Among 14 crystals of space group P4/mmm, one with a transverse speed of sound of 0.984 km/s (tolerance 0.090 km/s) is wanted. Candidates are calculated singly with PET-OMat-S in UPET 0.3.1.

The mean atomic mass is available for each candidate beforehand:

```json
[
  {"candidate": "Al3AuRu2", "mean atomic mass (u)": 80.0},
  {"candidate": "MnCoNi6", "mean atomic mass (u)": 58.3},
  {"candidate": "Mn4Co3Pt", "mean atomic mass (u)": 74.0},
  {"candidate": "ScInN2", "mean atomic mass (u)": 46.9},
  {"candidate": "LaPbBi2", "mean atomic mass (u)": 191.0},
  {"candidate": "Mn9Ni2Pt", "mean atomic mass (u)": 67.2},
  {"candidate": "Mn2NiAu", "mean atomic mass (u)": 91.4},
  {"candidate": "TaVCo2", "mean atomic mass (u)": 87.4},
  {"candidate": "AlNi6Au", "mean atomic mass (u)": 72.0},
  {"candidate": "GaTlSeS", "mean atomic mass (u)": 96.3},
  {"candidate": "In2AgSn", "mean atomic mass (u)": 114.1},
  {"candidate": "TaCo2Rh", "mean atomic mass (u)": 100.4},
  {"candidate": "Fe6CuPt", "mean atomic mass (u)": 74.2},
  {"candidate": "HfWO4", "mean atomic mass (u)": 71.1}
]
```

In earlier results for crystals of space group P4/mmm, the transverse speed of sound is mostly lower where the mean atomic mass is higher. The search relies on this within these crystals. Starting with Mn2NiAu, we obtain a transverse speed of sound of 2.112 km/s. The result is above the target. We move to a higher mean atomic mass and try In2AgSn (114.1 u), which gives 1.036 km/s. The search therefore ends here, with this crystal as the one sought.